Biaxial strain in the (001) plane as a control parameter for the mean nearest-neighbour distance of KNiF3 (cubic perovskite)

It is to be determined at which biaxial strain in the (001) plane the mean nearest-neighbour distance of KNiF3 (cubic perovskite) reaches 2.212 Å, within 0.003 Å. This is answered by calculations with PBE in the unnamed plane-wave code. Runs are restricted to the settings -3, -1.5, 0, +1.5 and +3 %.

Starting at 0 %, the first result is 2.198 Å. So far the result is too low. It is known that stretching a crystal usually moves its atoms apart. The search is therefore moved to +1.5 %, and 2.205 Å is obtained.

A straight line through the last two runs reaches the target at about +3.0 %. The nearest available setting, +3 %, is used next and gives 2.212 Å. The search therefore ends, the target of 2.212 Å having been reached within the tolerance after three runs.